## Finding the biaxial strain in the (0001) plane at which CdGe2I6 (P-3m1) reaches a target minimum direct gap

Which biaxial strain in the (0001) plane gives CdGe2I6 (P-3m1) a minimum direct gap of 2.06 eV, within 0.01 eV? Runs with rev-vdW-DF2 in CP2K are carried out until this is settled. Runs are available at 0, +1, +2 and +3 % and at no other settings.

Starting at 0 %, the value comes out as 2.13 eV. An initial value above the target, obtained at the limit of the range, left settings on only one side to try. Next was +1 %: 2.08 eV.

The direction is correct, yet the step was too small. We proceed to +2 % and obtain 2.02 eV. No available setting meets the tolerance. The target of 2.06 eV falls between the results for the neighbouring settings +1 % and +2 %, and the closest result is that of +1 %, namely 2.08 eV. Linear interpolation between the two places the target at about +1.3 %.